**Screening crystals that contain bismuth for a given Young's modulus**

Calculations with MACE-MPA-0 in MACE search 14 crystals that contain bismuth for a Young's modulus of 153.8 GPa, within 5.0 GPa. One candidate is calculated at a time.

Earlier calculations give the formation energy of each candidate. The table below lists them.

```
candidate,structure,formation energy (eV/atom)
Li2AgBi,Cmcm,-0.320
YAl2BiO6,P-3m1,-2.743
KBiO3,R-3,-1.353
BaSrMg4Bi4,P-3m1,-0.600
TaCd2BiO6,R-3,-1.868
PdPt3BiSb7,R3,-0.411
InBi,zinc blende,0.025
Ba2BiAsO6,Fm-3m,-2.071
Ba2Ca2BiSbS,I4mm,-1.343
Cu2SnBi,P-6m2,0.049
SmCuBiO4,I4mm,-1.975
NaTi2BiO6,P4/mmm,-2.525
SmYAu2Bi4,P4mm,-0.551
KZrTiBiO6,Cm,-2.608
```

Earlier results for crystals that contain bismuth suggest a rule. A higher formation energy mostly comes with a lower Young's modulus. Candidates were chosen with this in mind.

The first candidate is SmYAu2Bi4. Its Young's modulus is 47.3 GPa.

The result is below the target. So the next candidate has a lower formation energy: NaTi2BiO6, at -2.525 eV/atom. It gives 217.4 GPa.

A straight line through the two latest results points to a formation energy near -1.787 eV/atom. TaCd2BiO6 has a formation energy of -1.868 eV/atom, the closest among those left. The result is 142.7 GPa.

A straight line through the last two results puts the target at a formation energy of about -1.966 eV/atom. Of the remaining candidates, SmCuBiO4 comes nearest, with -1.975 eV/atom. It gives 123.0 GPa.

For SmCuBiO4, the value went the wrong way. So the formation energy alone does not decide the result. The search goes on. Since the value was below the target, the search moved to a lower formation energy with Ba2BiAsO6, at -2.071 eV/atom, which gave 151.9 GPa.

The value for Ba2BiAsO6 is 151.9 GPa, which meets the target of 153.8 GPa. Five runs were needed.